Calculations with PBEsol in the unnamed code were run on one candidate at a time to find which of 8 crystals of the NiAs type that contain tellurium had a maximum zone-centre phonon frequency without LO shift of 184 cm⁻¹, within 2 cm⁻¹.

Each candidate is listed below with its mean atomic mass, which was known before the search.

| candidate | mean atomic mass (u) |
|---|---|
| MnTe | 91.3 |
| PdTe | 117.0 |
| CrTe | 89.8 |
| NiTe | 93.1 |
| CoTe | 93.3 |
| ScTe | 86.3 |
| CaTe | 83.8 |
| ZrTe | 109.4 |

In earlier results for crystals of the NiAs type that contain tellurium, a lower maximum zone-centre phonon frequency without LO shift was mostly found where the mean atomic mass was higher. This trend guided the search.

ZrTe was calculated first and gave 201 cm⁻¹.

The value was too high. The search moved to a higher mean atomic mass with PdTe (117.0 u), which gave 185 cm⁻¹.

With a result within the tolerance around the target of 184 cm⁻¹, this crystal was taken as the match after two runs.